### Crystals that contain tungsten: search for a given transverse speed of sound

To find which of 10 crystals that contain tungsten reaches a transverse speed of sound of 2.487 km/s within 0.060 km/s, we ran PET-OMat-S calculations in UPET, one candidate at a time.

Earlier calculations had given the mean nearest-neighbour distance for every candidate, as shown in the following table.

| candidate | mean nearest-neighbour distance (Å) |
|---|---|
| Co6WMo (P-6m2) | 2.4951 |
| Zn5CdW2N8 (P1) | 1.9611 |
| Rh7W (Fm-3m) | 2.7198 |
| TiAgRuW (P4mm) | 2.6933 |
| RuWN (P4/nmm) | 2.3024 |
| Ta5W3 (Cmm2) | 2.7743 |
| NbWMo2 (P2/m) | 2.7602 |
| Ta2Nb2WB5 (R-3m) | 2.2848 |
| RuW3N4 (P3m1) | 2.0114 |
| Ga12W (Im-3) | 2.7823 |

Among crystals that contain tungsten, a larger mean nearest-neighbour distance had mostly gone with a lower transverse speed of sound in earlier results, and we chose candidates accordingly. The first candidate was Co6WMo, and its transverse speed of sound came out as 3.389 km/s. The value was above the target. We moved to a larger mean nearest-neighbour distance and took Ga12W (2.7823 Å), which gave 1.821 km/s. A straight line through the last two results put the target at a mean nearest-neighbour distance of about 2.6603 Å. The nearest remaining candidate was TiAgRuW (2.6933 Å), which gave 2.304 km/s. After three runs, the search was stopped. The earlier results and the search rule pointed to a mean nearest-neighbour distance between 2.4951 Å and 2.6933 Å for a target of 2.487 km/s. No untried candidate lay in that interval, and the nearest value found was 2.304 km/s, for TiAgRuW.